The aim is to identify, among 10 crystals of four elements, a crystal whose effective hole mass is 2.0 mₑ within 0.1 mₑ. Calculations with LAK in VASP are performed on one candidate at a time. The crystal structures used in these calculations had previously been relaxed with r2SCAN. Previous calculations have established the band gap of each candidate, and these values are summarized in the table.

| candidate | band gap (eV) |
|---|---|
| CaLi2Ta2O7 (I4/mmm) | 2.9 |
| Ga5SbAs3P (Cm) | 1.2 |
| La2TaNbO8 (P2) | 4.1 |
| SiGeSn2O8 (Pmmn) | 2.8 |
| SrTiAl2O6 (I-42m) | 1.8 |
| K4AgAuBi2 (C2/m) | 1.1 |
| LaYSc2O6 (P-3m1) | 3.8 |
| AlGaIn4N6 (Cm) | 1.1 |
| Al3In2Sb2As3 (R3m) | 0.3 |
| LuYAl2O6 (P2_1/c) | 3.7 |

Earlier results for crystals of four elements show that those with a larger band gap mostly have a larger effective hole mass, and this tendency guides the choice of candidates. Starting with LaYSc2O6, the calculated effective hole mass amounts to 1.7 mₑ. As the result is too low, La2TaNbO8 is chosen next, its band gap of 4.1 eV being larger. It produces 2.0 mₑ. This crystal thus satisfies the condition of the search, which ends here.